Which of 12 crystals of space group C2/m has a density of 6.98 g/cm³ within 0.10 g/cm³? Candidates calculated in turn with PET-OMat-S using UPET. Table of candidates with mean atomic mass, known in advance:

```json
[
  {"candidate": "NiWSi4", "mean atomic mass (u)": 59},
  {"candidate": "Al2NiCu3O6", "mean atomic mass (u)": 33},
  {"candidate": "Sr2LaTaAs4", "mean atomic mass (u)": 99},
  {"candidate": "YGa3N4", "mean atomic mass (u)": 44},
  {"candidate": "Nb5Se2S2", "mean atomic mass (u)": 76},
  {"candidate": "MnCrB8", "mean atomic mass (u)": 19},
  {"candidate": "Sc2Si2O7", "mean atomic mass (u)": 23},
  {"candidate": "CaBe2AsP", "mean atomic mass (u)": 33},
  {"candidate": "HfTi3O8", "mean atomic mass (u)": 38},
  {"candidate": "Li3Mg2", "mean atomic mass (u)": 14},
  {"candidate": "HfGeN2", "mean atomic mass (u)": 70},
  {"candidate": "Zr2Si3Pb", "mean atomic mass (u)": 79}
]
```

Guide for the search: in earlier results for crystals of space group C2/m, density mostly rises with mean atomic mass, a higher mean atomic mass going with a higher density.

1. Run 1, CaBe2AsP: density 3.21 g/cm³.
2. Below target, so higher mean atomic mass next: Zr2Si3Pb, mean atomic mass 79 u, gives 6.91 g/cm³.

This crystal fits. No further candidates checked.